The aim was to find, among 14 crystals of four elements, a crystal with a formation energy of -0.42 eV/atom within 0.10 eV/atom. Calculations used r2SCAN in the unnamed plane-wave code, one candidate after another.

The table below lists the volume per atom of each candidate from earlier calculations.

```
candidate    structure  volume per atom (Å³)
LiAgB2Te4          I-4                 23.87
Ga5SbAsP3          R3m                 22.36
NbMo2CN2          P3m1                 10.46
Ti4Ni3PdSi4         Pm                 13.40
Al2Ga3InP6          Cm                 21.46
Sr4SnPbO8         C2/m                 15.51
Mg2Pb2Te3Se       Pmmm                 29.69
ZrNbGe2O6         Pmm2                 13.67
Ge3SnPb3C         Amm2                 27.49
Y3Sc2InN6         C2/m                 13.30
SrGe2PbO6       P4/mmm                 11.17
BaNaNb2O6       P4/mmm                 13.09
CoPt2W2Si4        P3m1                 15.74
Lu5Y2GaN8       P4/mmm                 13.29
```

For crystals of four elements, earlier results show that the formation energy is mostly higher where the volume per atom is larger. The search made use of this.

The first candidate is Ge3SnPb3C. Its formation energy is 0.58 eV/atom. To lower the result, we chose Ga5SbAsP3, whose volume per atom is smaller (22.36 Å³). This gives -0.40 eV/atom. The result is within the tolerance, so the search ends with this crystal after two runs.